I search 12 crystals of four elements for a maximum zone-centre phonon frequency without LO shift of 764.80 cm⁻¹, within 20.00 cm⁻¹, calculating each candidate in turn with MACE-MPA-0 in MACE 0.3.16. From earlier calculations I already have the volume per atom for every candidate:

\begin{tabular}{lr}
\hline
candidate & volume per atom (Å³) \\
\hline
La2CdSnO6 (P4/mmm) & 14.491 \\
Mg4SiGeO8 (I-4) & 12.155 \\
Sr2ZrRuO6 (P4/mmm) & 13.784 \\
Sr2HfGeO6 (Fm-3m) & 12.610 \\
MnCo2Ni2W5 (P4/mmm) & 13.329 \\
Li2TaOsO6 (R3) & 10.670 \\
ZrHf5C2N4 (P-3m1) & 12.087 \\
Nb2MoCN2 (I4/mmm) & 11.231 \\
ScCoBC (P4mm) & 10.649 \\
GaIn5As5N (P3m1) & 26.668 \\
Pd2Pt2Si3Ge (Pm) & 15.367 \\
MnCoNiPd (Pmm2) & 12.911 \\
\hline
\end{tabular}

In earlier results for crystals of four elements, the maximum zone-centre phonon frequency without LO shift mostly went down when the volume per atom went up. This guides the search.

I start with Mg4SiGeO8, which gives 845.66 cm⁻¹. The result is above the target. Next is MnCo2Ni2W5, with a larger volume per atom of 13.329 Å³, which gives 221.36 cm⁻¹. That is too low, so I take a crystal with a smaller volume per atom next: Sr2HfGeO6, whose volume per atom is 12.610 Å³. It gives 778.01 cm⁻¹. The result lies within the tolerance, so this crystal is the one sought.